At which strain along [010] under uniaxial stress does the density of FeCo (C2/m) reach 8.314 g/cm³, within 0.005 g/cm³? SevenNet-0 calculations in SevenNet answer this. Only the settings 0, +1.5, +3 and +4.5 % can be computed.

Run one, at +1.5 %: 8.303 g/cm³.

So far the result is too low. Because stretching a crystal usually lowers its density, the search moves to 0 %. The result there is 8.317 g/cm³.

The result lies close enough to 8.314 g/cm³, within the tolerance, and the search is complete.

Between the runs, interpolation gives about +0.32 % for a value of exactly 8.314 g/cm³.